Lattice parameter a of MgF2 (rutile) and the share of F replaced by O required for a given value

Which share of F replaced by O gives MgF2 (rutile) a lattice parameter a of 4.720 Å, to a tolerance of 0.002 Å? Runs with MACE-MPA-0 in MACE 0.3.16 settle the question. Runs can be performed only at 0, 3.12, 6.25 and 12.5 %.

At 6.25 %, the starting point, the result is 4.735 Å.
Since the result is too high and its trend with the setting is not yet known, a further run follows at 0 %, with 4.701 Å.
Drawing a straight line through the two latest results gives roughly 3.5 %. The run is made at 3.12 %, the nearest available, and returns 4.721 Å.
The result meets the target within the tolerance, and the search stops here, after three runs.

Table of runs, in order of execution:

| share replaced (%) | a (Å) |
|---|---|
| 6.25 | 4.735 |
| 0 | 4.701 |
| 3.12 | 4.721 |